Take As3N5 (Imm2). Which biaxial strain in the (100) plane gives it an in-plane stress of 3.2 GPa, to within 0.4 GPa? We'll find out by running PBEsol in VASP. We can't pick any setting we like. We can run at -2.4, -1.2, +1.2 and +2.4 %, and only there.

First run: +1.2 %. Result: 1.7 GPa. Our value is too low. Because more stretching needs more tensile stress, the next step is +2.4 %. It gives 3.1 GPa. That is inside the tolerance. We end the search after two runs.